The goal is a volume per atom of 9.64 Å³ for Co2SiO4 (spinel), with a tolerance of 0.01 Å³. We vary the biaxial strain in the (001) plane and calculate each case with PBE in VASP 6.6.1. The available settings are limited to -0.5, 0, +0.5 and +1 %. Other settings cannot be computed.

The first run, at 0 %, gives 9.69 Å³.

Here the result is too high. Since stretching a crystal usually gives it more volume, we can tell where to look rather than guess. The next run uses -0.5 %, and it yields 9.64 Å³.

That value is near enough to the target, so we stop after two runs.